The Fermi velocity is to be calculated, candidate by candidate, for 11 crystals of three elements until one matches 2.6 ×10⁵ m/s within 0.1 ×10⁵ m/s. All runs use PBEsol in GPAW. All structures had been relaxed with rev-vdW-DF2 prior to these calculations.

The mean atomic mass of each candidate is already known and listed below.

```
candidate	mean atomic mass (u)
CrTeSe (P3m1)	86
Mn2BiBr (R3m)	100
Fe2AsCl (P4mm)	56
SrSiN2 (P-6m2)	36
MnZnO2 (P4mm)	38
BaSiN2 (P-6m2)	48
Mn2PBr (R3m)	55
TaSiC2 (Pmm2)	58
MnFeSe2 (P-4m2)	67
ZnCuO2 (P4mm)	40
SiPbN2 (P-6m2)	66
```

Among crystals of three elements, previous calculations indicate that those with a higher mean atomic mass tend to have a lower Fermi velocity. The search uses this trend. Starting with SiPbN2, we obtain a Fermi velocity of 4.5 ×10⁵ m/s. This is too high, so a crystal with a higher mean atomic mass follows: Mn2BiBr, with 100 u. It gives 2.6 ×10⁵ m/s. The search concludes with this crystal, which matches the target.